### Finding the strain along [111] under uniaxial stress that gives BaZrO3 (cubic perovskite) a chosen volume per atom

For BaZrO3 (cubic perovskite), which strain along [111] under uniaxial stress gives a volume per atom of 14.763 Å³, within 0.010 Å³? We answer this with calculations in ABINIT, using PBEsol. Calculations can be run only at the following settings: -2, -1, 0, +1 and +2 %.

The search starts at 0 %. The result there is 14.635 Å³. The current value is too low. It is known that stretching a crystal usually gives it more volume, so the appropriate next step is +1 %, for which the value is 14.701 Å³. Drawing a straight line through the last two results, we expect the target at about +1.9 %. The nearest setting we can use is +2 %. It gives 14.768 Å³. The result falls within the tolerance, so no further runs are needed. In all, three runs were made.